This search goes through 10 crystals of space group P-3m1, one at a time, until one shows a band gap of 6.991 eV within 0.300 eV. Method: AM05 in Quantum ESPRESSO. The crystal structures had been relaxed with PBEsol before these calculations. Known mean atomic mass of each candidate:

| candidate | mean atomic mass (u) |
|---|---|
| ZrTaWC3 | 82 |
| CsRbZrF6 | 47 |
| Ca2PbF6 | 45 |
| Li2CuBr3 | 53 |
| TiNbN2 | 42 |
| Zr2ZnCu3 | 73 |
| La2SeO2 | 78 |
| SrCa2F6 | 31 |
| MnCrTe2 | 91 |
| Mg3As2 | 45 |

Guide for the choice: in earlier results for crystals of space group P-3m1, mean atomic mass and band gap mostly move in opposite directions, a higher mean atomic mass with a smaller band gap.

A first calculation for TiNbN2 gives 0.000 eV. To raise the result, the next crystal has a lower mean atomic mass: SrCa2F6, at 31 u. Its calculation gives 7.202 eV. Close enough to 6.991 eV, so this crystal is the one looked for.